### Selecting from crystals of two elements by density

This entry identifies which of 13 crystals of two elements has a density of 4.643 g/cm³, within 0.200 g/cm³. It calculates the density for one candidate at a time with r2SCANh in VASP.

Below, the table shows the mean atomic mass of each candidate, available beforehand.

```
candidate,mean atomic mass (u)
InP (zinc blende),72.90
ZnS (P6_3mc),48.72
CeO2 (fluorite),57.37
GaAs (zinc blende),72.32
BP (zinc blende),20.89
InAs (zinc blende),94.87
HgTe (zinc blende),164.09
SnSe (rock salt),98.84
AlN (wurtzite),20.49
SrO (CsCl type),51.81
La2O3 (P-3m1),65.16
ZnTe (P6_422),96.49
CaSe (rock salt),59.52
```

Among crystals of two elements, a higher mean atomic mass mostly goes with a higher density, according to earlier results. The search uses this to choose candidates. Starting with ZnS, the search obtains 4.138 g/cm³. Too low. A candidate with a higher mean atomic mass follows, namely CaSe at 59.52 u, and yields 3.771 g/cm³. Contrary to the rule of thumb, the value for CaSe lies further from the target, so other factors besides the mean atomic mass play a part. Since the value lies below the target, the search picks InP, whose mean atomic mass of 72.90 u is higher. It gives 4.741 g/cm³. This crystal is the one the search looks for, so the search stops here.